Which biaxial strain in the (0001) plane brings the density of Ga2AsN (P3m1) to 5.51 g/cm³, within 0.02 g/cm³, was established by successive PBEsol calculations with VASP. Calculations are available only at -2.4, -1.2, 0, +1.2 and +2.4 %, so the search is confined to these settings.

Starting at 0 %, the calculation gives 5.70 g/cm³. It is known that stretching a crystal usually lowers its density. As the result so far was too high, the search continued with +1.2 %, yielding 5.60 g/cm³. From the last two runs, a linear estimate puts the target at roughly +2.3 %. The closest setting that can be used is +2.4 %, where the value is 5.50 g/cm³. That result falls within the tolerance, which brought the search to an end.

All runs mentioned in the preceding account are summarized below in their original order.

```
strain (%),density (g/cm³)
0,5.70
1.2,5.60
2.4,5.50
```